This section searches 11 crystals of space group R3m that contain oxygen for a shear modulus of 26 GPa, with a tolerance of 2 GPa. Each candidate is calculated in turn with PBEsol using VASP.

For each candidate, the formation energy is known from earlier calculations and is given below.

| candidate | formation energy (eV/atom) |
|---|---|
| RbBrO3 | -0.77 |
| K2BrClO6 | -0.80 |
| ScInCdO4 | -2.14 |
| MgZnCd2O4 | -1.51 |
| MgZnO2 | -2.09 |
| Mg3Al2O6 | -2.84 |
| Al2CO | -1.10 |
| AgNO3 | -0.30 |
| Zn3CdO4 | -1.33 |
| RbIO3 | -1.12 |
| RbClO3 | -0.85 |

Among crystals of space group R3m that contain oxygen, a higher formation energy mostly goes with a smaller value of shear modulus, according to earlier results. The search makes use of this.

The first candidate is RbBrO3, with a shear modulus of 13 GPa.

Because the result is too low, Zn3CdO4 is calculated next. Its formation energy of -1.33 eV/atom is lower, and it yields 28 GPa.

This crystal fulfils the condition, which concludes the search.